At what pressure does the lattice parameter a of K4NaCl5 (I4/m) come to 9.3229 Å, within 0.0400 Å? Calculations with PBE in Quantum ESPRESSO will settle this. We should keep in mind that runs can only be made at the following settings: 0, 2, 4 and 8 GPa.

We begin at 0 GPa and obtain 9.8440 Å.

The value so far is too high. Since pressure usually shortens the lattice parameters, the next setting should lie on the side this indicates, and so we take 4 GPa, which gives 9.3484 Å. With this the target of 9.3229 Å is reached within the tolerance, and the search ends after two runs.